The task here is to find, among 10 crystals of three elements, a crystal whose effective hole mass is 1.20 mₑ within 0.06 mₑ. Each candidate is calculated in turn with LDA in VASP 6.6.1. The geometries entering these calculations come from an earlier relaxation with PBE+D3(BJ). Earlier calculations provide the minimum direct gap of every candidate. These values are collected in the following table.

```
candidate,structure,minimum direct gap (eV)
AlB5N6,R32,3.670
Sn3Se2S4,P3m1,1.017
Hf2SeS3,P3m1,1.228
AlGaTe2,P3m1,0.819
W2SeS3,P2/m,1.288
AlAgCl4,C2/m,2.887
WMo3S8,Pmm2,1.381
Sn3Se2S4,P-1,0.967
TiPbCl6,R3,1.909
W3MoS8,Pmm2,1.395
```

For crystals of three elements, earlier results indicate that the effective hole mass is mostly larger where the minimum direct gap is larger. The choice of candidates follows this trend.

We begin with W3MoS8, whose effective hole mass comes out at 0.66 mₑ.

This is too low, so the next candidate should have a larger minimum direct gap. We take AlAgCl4, with a minimum direct gap of 2.887 eV, and obtain 2.80 mₑ.

The linear estimate from the last two results is a minimum direct gap of about 1.771 eV. Among the remaining crystals, TiPbCl6, with 1.909 eV, is nearest, and its value is 1.71 mₑ.

Here the search stops with no hit. The rule behind the search, applied to the results gathered so far, calls for a minimum direct gap between 1.395 eV and 1.909 eV. No candidate left untried lies between these bounds. The best result obtained is still that of TiPbCl6, which gave 1.71 mₑ.